## The pressure of Nb (diamond) as a function of volume per atom

The aim of this series is to determine at which volume per atom the pressure of Nb (diamond) reaches 4.2 GPa, within 0.6 GPa. Calculations with BLYP in the unnamed code are used to answer this. The runs are restricted to 24.283, 25.386, 26.49, 27.594, 28.698 and 29.801 Å³, and no other settings are available.

The initial run was made at 25.386 Å³ and produced 5.7 GPa.

The value obtained so far is too high. Since a smaller volume means a higher pressure, the next run was made at 26.49 Å³, which gives 2.6 GPa.

Between the neighbouring settings 25.386 Å³ and 26.49 Å³ the result passes the target of 4.2 GPa, yet neither setting lies within the tolerance. The nearest result is that of 25.386 Å³, namely 5.7 GPa. Interpolating linearly, the target would be reached at roughly 25.9 Å³.